Our goal was a mean nearest-neighbour distance of 1.932 Å, within 0.002 Å, for NaSbF6 (Fm-3m). The question was which pressure gave this, and we found out by calculation with PET-OMAD-S in UPET. We restricted ourselves to 0, 1.5, 3 and 6 GPa, because no calculations could be carried out at any other setting.

We started at 0 GPa and got 1.959 Å. We were too high at this stage. Since pressure usually brings the atoms closer together, we moved to 1.5 GPa, on the side that should correct this. That run gave 1.944 Å. A straight line through the last two runs reached the target at about 2.7 GPa. The nearest setting available was 3 GPa, which gave 1.932 Å. The value lay within the tolerance, and the search was complete after three runs.